The question is which of 13 crystals that contain nitrogen has a minimum direct gap of 3.3 eV, to within 0.1 eV. The minimum direct gap is calculated for one candidate at a time with Quantum ESPRESSO at the RPBE level. The calculations start from structures that had been relaxed with PBEsol.

The candidates, together with their mean atomic mass, already known, are set out below.

| candidate | structure | mean atomic mass (u) |
|---|---|---|
| AlIn2N3 | P3m1 | 49.8 |
| Ga3InN4 | P-43m | 47.5 |
| Si2GeN4 | Pm | 26.4 |
| Mg2N2O7 | C2/m | 17.1 |
| NaNO3 | R-3c | 17.0 |
| Tl2S3N2O3 | Pm | 58.1 |
| Rb2S3N2O3 | Pm | 34.3 |
| InBN2 | P3m1 | 38.4 |
| Cs2S3N2O3 | Pm | 43.8 |
| Si3Ge3N8 | R3 | 29.6 |
| Sn2CN4 | Aea2 | 43.6 |
| Sc6InN7 | R-3m | 34.5 |
| GaInN2 | R3m | 53.1 |

Earlier results for crystals that contain nitrogen show that those with a higher mean atomic mass mostly have a smaller minimum direct gap, and this guides the choice of candidate.

For Rb2S3N2O3, the first crystal calculated, the minimum direct gap is 1.3 eV. To raise the result, a candidate with a lower mean atomic mass is needed, and NaNO3 (17.0 u) is calculated next, giving 3.3 eV. The result agrees with the target of 3.3 eV to within the tolerance, so this crystal is the one required.